Crystals that contain sulfur screened for a given band gap

Among 15 crystals that contain sulfur, one with a band gap of 0.539 eV ± 0.100 eV is to be found. PBE+D3(BJ) calculations in Quantum ESPRESSO 7.5 are made for one candidate at a time.

For reference, formation energy is listed below for all candidates, taken from calculations made earlier.

<table>
<tr><th>candidate</th><th>formation energy (eV/atom)</th></tr>
<tr><td>AlGaInSe2S (Cm)</td><td>-0.630</td></tr>
<tr><td>SnS2 (I-42d)</td><td>-0.417</td></tr>
<tr><td>BiSb2AsTe4S2 (Cm)</td><td>-0.155</td></tr>
<tr><td>NaHS (P4/nmm)</td><td>-0.760</td></tr>
<tr><td>BiSbS3 (C2/m)</td><td>-0.390</td></tr>
<tr><td>GaIn3Se3S (Cm)</td><td>-0.517</td></tr>
<tr><td>NaHS (P2_1/m)</td><td>-0.788</td></tr>
<tr><td>Al3GaIn4Se4S4 (Pm)</td><td>-0.612</td></tr>
<tr><td>SnTeS (P3m1)</td><td>-0.247</td></tr>
<tr><td>ZnSiS3 (R3m)</td><td>-0.575</td></tr>
<tr><td>ZnGePbS4 (R3m)</td><td>-0.377</td></tr>
<tr><td>MgCdS10 (C2/m)</td><td>-0.195</td></tr>
<tr><td>Sb4Te3S3 (Cm)</td><td>-0.186</td></tr>
<tr><td>InS (zinc blende)</td><td>-0.303</td></tr>
<tr><td>Sn2Pb2Se3S3 (C2/m)</td><td>-0.393</td></tr>
</table>

Among crystals that contain sulfur, a higher formation energy has mostly been found together with a smaller band gap in earlier results. The choice of the next candidate was guided by this. First, Sb4Te3S3 is tried, giving 0.246 eV. The value lies below the target, and a candidate with a lower formation energy is taken: SnTeS (-0.247 eV/atom), which gives 0.000 eV. The rule of thumb is not followed by SnTeS, whose result lies further from the target. Other factors than the formation energy must play a part, and the search is continued. Since the value is too low, a lower formation energy is looked for. BiSbS3 (-0.390 eV/atom) is chosen and gives 0.505 eV. With this, the sought crystal is found, and no further candidates were calculated.